# Looking through crystals of space group P3m1 for a given transverse speed of sound

Among 10 crystals of space group P3m1, I searched for one with a transverse speed of sound of 1.73 km/s, to within 0.10 km/s, calculating candidates one by one with PET-OMat-S in UPET. From earlier calculations I already have the mean nearest-neighbour distance for every candidate, listed below.

```
candidate	mean nearest-neighbour distance (Å)
Zr2Hf2NbVN6	2.2147
Al3GaIn2P6	2.4122
AlIn2Sb2N	2.4040
CuAg2Ru	2.6849
AlGaInP3	2.4248
InCuPd2	2.6868
TiNbVN3	2.1342
Al4AsP3	2.3988
ZrHf3Nb2N6	2.2411
Mg3Cd3TeS5	2.5259
```

The choice is guided by earlier results for crystals of space group P3m1, where a larger mean nearest-neighbour distance has mostly come with a lower transverse speed of sound.

1. Starting with AlGaInP3, I obtain a transverse speed of sound of 3.27 km/s.
2. To bring the value down I go to a larger mean nearest-neighbour distance: InCuPd2 at 2.6868 Å gives 1.71 km/s.

So this is the one, found after two runs.